## Volume per atom of AlGaIn2O6 (P-6m2) as a function of strain along [0001] under uniaxial stress

The question is this. At what strain along [0001] under uniaxial stress does the volume per atom of AlGaIn2O6 (P-6m2) reach 11.73 Å³, within 0.01 Å³? We answer it with MACE-MPA-0 calculations in MACE 0.3.16. Bear in mind that the runs are limited to 0, +1, +2 and +3 %.

Run one, at 0 %, returns 11.63 Å³. The result so far is too low. Physics gives a guide here: stretching a crystal usually gives it more volume. Following it, we choose +1 % and obtain 11.68 Å³. Fit a straight line to the last two points. It meets the target at about +2.0 %. So the next run is at +2 %, the nearest setting, and gives 11.73 Å³. The target is met, so the search finishes.